### Finding the biaxial strain in the (001) plane that gives AlGa3InSb5 (Imm2) a wanted in-plane stress

Question: at what biaxial strain in the (001) plane is the in-plane stress of AlGa3InSb5 (Imm2) equal to −2.03 GPa, within 0.20 GPa? Method: PBE+D4 calculations with CP2K. Keep in mind that runs can be done at -2.4, -1.2, +1.2 and +2.4 % and nowhere in between.

Start with −1.2 %: the result is −0.96 GPa.

So far the result is too high. We know that more stretching needs more tensile stress, so we move to −2.4 % and get −1.98 GPa. The result is within the tolerance, so no more runs are needed. The search took two runs.